Calculations with PBE in VASP are run on one candidate at a time to find which of 14 crystals that contain zinc has an effective electron mass of 0.309 mₑ, within 0.020 mₑ.

Below is the band gap of each candidate, taken from earlier calculations.

| candidate | structure | band gap (eV) |
|---|---|---|
| Mg2Zn2SiSnO8 | Imm2 | 1.77 |
| Na4Zn2GeSnO8 | P-1 | 1.65 |
| CaZnPI | R3m | 1.59 |
| Zn4SnTeSe4 | R3m | 0.66 |
| BaCa7Zn4S12 | Pm | 2.31 |
| Zn6CdO7 | Imm2 | 0.39 |
| NaZnP2HO7 | P-1 | 4.43 |
| MgZn5O6 | R3 | 1.12 |
| SrZnS2 | R-3m | 1.94 |
| ZnSiSb2 | I-42d | 0.31 |
| Zn3Cd3Te2Se2S2 | Pm | 0.50 |
| Mg2Zn3Cd2Te7 | R3m | 0.81 |
| Zn3CdTeSe3 | Pmm2 | 0.70 |
| ZnCr2O4 | I4_1/amd | 1.35 |

In crystals that contain zinc, as earlier results show, a larger effective electron mass mostly accompanies a larger band gap. The search uses this as a guide.

1. First comes MgZn5O6. Its effective electron mass is 0.187 mₑ.
2. As the value is below the target, Na4Zn2GeSnO8 is chosen next for its larger band gap of 1.65 eV. It yields 0.295 mₑ.

The result for Na4Zn2GeSnO8, 0.295 mₑ, meets the target of 0.309 mₑ.